Calculations with r2SCAN in VASP determine the pressure at which the volume per atom of W5Mo2N7 (P-6m2) comes to 10.242 Å³, within 0.008 Å³. Runs are available only at 0, 2, 4 and 6 GPa.

Starting at 6 GPa gives a value of 10.082 Å³. It is known that pressure lowers the volume per atom. The value so far being too low, 4 GPa was chosen next and gave 10.133 Å³. A linear estimate points to roughly -0.3 GPa, so the next run is at the nearest setting, 0 GPa. It gives 10.238 Å³. This is within the tolerance. The search ends after three runs.

The complete sequence of runs is given in the following table.

```
pressure (GPa)  volume per atom (Å³)
6                             10.082
4                             10.133
0                             10.238
```